The task was to identify which of 11 crystals that contain cobalt has a volume per atom of 11.13 Å³ within 0.50 Å³. The volume per atom was computed successively for individual candidates with PBE in VASP 6.6.1. The known values of the mean atomic mass for the candidates are given in the following table.

| candidate | mean atomic mass (u) |
|---|---|
| V3Al2CoB (Fd-3m) | 39.50 |
| V6Co6C (Fd-3m) | 51.64 |
| CrCo2SiB (Cmcm) | 41.75 |
| Sc3Fe2CoSn3 (P-62m) | 73.51 |
| SmCo4C (P6/mmm) | 66.35 |
| Lu6AlCo2 (Immm) | 132.74 |
| In2CoSn (P3m1) | 101.82 |
| CoPd3Te2S2 (P3m1) | 87.19 |
| Tm2Co17B3 (R-3m) | 62.37 |
| Zr3CrCo8 (R3m) | 66.43 |
| NdCoNi2B4 (Pm) | 45.47 |

For crystals that contain cobalt, earlier results indicate that the volume per atom is mostly larger where the mean atomic mass is higher. The search made use of this relation.

1. The calculation for CrCo2SiB, taken first, gives 10.34 Å³.
2. To raise the result, we selected a crystal with a higher mean atomic mass: NdCoNi2B4, at 45.47 u. Its calculation yields 10.57 Å³.
3. With the value below the target, the search moved to V6Co6C, a crystal with a higher mean atomic mass (51.64 u), which gives 11.36 Å³.

With 11.36 Å³, V6Co6C meets the target of 11.13 Å³ after three runs.